The task is to find, among 12 crystals that contain scandium, a crystal with a band gap of 4.2 eV, to within 0.1 eV. Each candidate is calculated separately with PBEsol in VASP 6.6.1. For every candidate, the mean nearest-neighbour distance is already known from earlier calculations. Here they are.

```
candidate       structure  mean nearest-neighbour distance (Å)
ScCuS2               P3m1                               2.3240
Sr2ScVO6           P4/mmm                               2.0745
ScAuSi              P-6m2                               2.5961
Sc3Al3Ga2N8          P3m1                               1.9508
ScPb2PSe6           Fm-3m                               2.6338
Sc2Sn2O7             C2/m                               1.9729
Ca2ScPO6             I4/m                               1.8930
ScAu2         cubic Laves                               2.8719
YSc3AlN5             Imm2                               2.1820
LuYSc2Ta4O16           C2                               1.9551
Y3Sc2In3N8             Cm                               2.3060
Sc2GaInN4            C2/m                               2.1951
```

We can make use of earlier results for crystals that contain scandium. In those, the mean nearest-neighbour distance and the band gap mostly move in opposite directions, so a larger mean nearest-neighbour distance points to a smaller band gap.

The first candidate is Sc2Sn2O7, which gives 2.8 eV. The value is below the target. We therefore choose Ca2ScPO6, which has a smaller mean nearest-neighbour distance of 1.8930 Å, and obtain 4.2 eV. The result lies within the tolerance, so we have found the crystal we wanted after two runs.